# Finding the strain along [11-20] under uniaxial stress at which TiMoSeS (P3m1) reaches a target volume per atom

Calculations with PBEsol in VASP are used to find the strain along [11-20] under uniaxial stress at which the volume per atom of TiMoSeS (P3m1) equals 15.17 Å³ to within 0.01 Å³. Within this work, runs are possible at -1.5, -0.75, 0, +0.75 and +1.5 % and at no other settings.

Starting at -1.5 %, the calculation gives 15.07 Å³. It is known that stretching a crystal usually gives it more volume. With the present value too low, the next run therefore uses 0 %, which yields 15.17 Å³. Here the tolerance is met, and the search stops after two runs in total.